Which of the crystals that contain silicon has the wanted shear modulus?

Here the question is which of 8 crystals that contain silicon reaches a shear modulus of 96.7 GPa, give or take 2.0 GPa. The shear modulus is computed for one candidate at a time, with PET-OMat-S in UPET.

For each candidate, the volume per atom is available from earlier calculations:

| candidate | volume per atom (Å³) |
|---|---|
| ScNbRu2Si2 (Pmn2_1) | 15.52 |
| Ti3Co3SiGe2 (P-6) | 13.52 |
| Ru2SiGe (P4/mmm) | 13.31 |
| Ta2NbVSi2 (P3m1) | 16.88 |
| CoNiMo2Si8 (P2/m) | 14.42 |
| ZrTaSiC (R3m) | 15.14 |
| LaGaNi2Si (I4mm) | 17.10 |
| Hf2NiPtSi4 (Pm) | 15.03 |

The choice is guided by earlier results for crystals that contain silicon, in which a larger volume per atom mostly goes with a lower shear modulus. The first candidate is LaGaNi2Si, and its shear modulus comes out as 26.2 GPa. The value is too low. Ru2SiGe, whose volume per atom is smaller at 13.31 Å³, comes next and gives 96.5 GPa. The result is within the tolerance, so this is the crystal we were looking for.